This section finds, by PBE calculations in VASP, the biaxial strain in the (001) plane at which the volume per atom of Al10Ni3Rh2 (P4/mmm) comes within 0.06 Å³ of 16.77 Å³. Calculations are available only at 0, +1.5, +3 and +4.5 %.

Starting at 0 %, the value obtained is 16.03 Å³.

The result is too low. The next setting, +3 %, was taken on the side indicated by the fact that stretching a crystal usually gives it more volume. It gave 16.78 Å³.

The deviation from the target 16.77 Å³ is within the tolerance, so the search stops here.